This section determines, by PET-OMAD-S calculations in UPET 0.3.1, the share of As replaced by P for which the longitudinal speed of sound of AlAs (zinc blende) is 5.64 km/s, within 0.10 km/s. Results may be obtained at 0, 25, 50, 75 and 100 %, but not at intermediate or other settings.

The first run, at 50 %, gives 6.44 km/s. Since the value is too high and its dependence on the setting is not yet known, a further run is made at 100 %. It gives 7.71 km/s.

The straight line through the two most recent points crosses the target at about 19 %. A run at 25 %, the nearest available setting, gives 5.96 km/s. A straight line through the last two runs reaches the target at about 11 %. The nearest available setting, 0 %, gives 5.60 km/s. This satisfies the tolerance. In total the search comprised four runs.